**Matching a wanted volume per atom across crystals that contain lead**

Target: a volume per atom of 40.087 Å³ within 0.800 Å³, among 13 crystals that contain lead. Each candidate is calculated in turn with PET-OMat-S in UPET 0.3.1. The candidates with their known mean atomic mass:

<table>
<tr><th>candidate</th><th>mean atomic mass (u)</th></tr>
<tr><td>Si8PbC (R3m)</td><td>44.39</td></tr>
<tr><td>CuAuSn4Pb4 (C2)</td><td>156.42</td></tr>
<tr><td>ScTaPb2S6 (C2/m)</td><td>83.27</td></tr>
<tr><td>Sn9Pb (C2)</td><td>127.56</td></tr>
<tr><td>La6MgPb (Cm)</td><td>133.12</td></tr>
<tr><td>GeSn2Pb7 (Imm2)</td><td>176.04</td></tr>
<tr><td>CdPbS2 (P3m1)</td><td>95.93</td></tr>
<tr><td>PbSb2O6 (P-31m)</td><td>60.75</td></tr>
<tr><td>Si3Ge4SnPbC (Cm)</td><td>71.27</td></tr>
<tr><td>PbBi3 (Cm)</td><td>208.53</td></tr>
<tr><td>Ba2ZrPbO6 (Fm-3m)</td><td>66.91</td></tr>
<tr><td>SnPb4Te3S2 (C2/m)</td><td>139.44</td></tr>
<tr><td>Nb2PbC (P6_3/mmc)</td><td>101.26</td></tr>
</table>

Previous results for crystals that contain lead mostly pair a higher mean atomic mass with a larger volume per atom, and candidates are chosen accordingly.

First candidate: SnPb4Te3S2, 31.631 Å³. Since the result falls short, the next pick has a higher mean atomic mass: GeSn2Pb7 at 176.04 u, yielding 39.931 Å³. Close enough to 40.087 Å³, so this is the crystal sought.